Calculations with PBE in VASP are used to find a biaxial strain in the (010) plane for LaAgTeS (P2_1/c). At that setting, the in-plane stress should equal −1.18 GPa within 0.20 GPa. Runs are possible at -1.6, -0.8, +0.8 and +1.6 %, and at no other setting.

A first calculation at −0.8 % yields −0.72 GPa. So far the result is too high. It is known that more stretching needs more tensile stress. The search therefore moves to −1.6 %. The value there is −1.50 GPa. No available setting meets the target. The results for −1.6 % and −0.8 % enclose −1.18 GPa, yet both fall outside the tolerance. Of these, −1.6 % comes nearest, with −1.50 GPa. Linear interpolation places the target at about −1.27 %.